Using PET-OMat-S in UPET, we look for the biaxial strain in the (0001) plane at which MnFeAs (P-62m) has a strain normal to the plane of -1.800 %, give or take 0.200 %. We can only run the calculation at -2, -1, +1 and +2 %.

To begin with, we calculate at +2 % and get -2.395 %. With the value too low at this point, the physics helps: a crystal that is stretched in a plane usually gets thinner across it. Following that, the next setting is -1 %, which gave 1.373 %. The results at -1 % and +2 % bracket the target. We pick +1 %, between the two, and get -1.224 %. Between +1 % and +2 % the result crosses the target of -1.800 %, but there is no setting between them to try, and neither result is within the tolerance. The best we have is +1 %, at -1.224 %. A linear estimate puts the crossing near +1.5 %.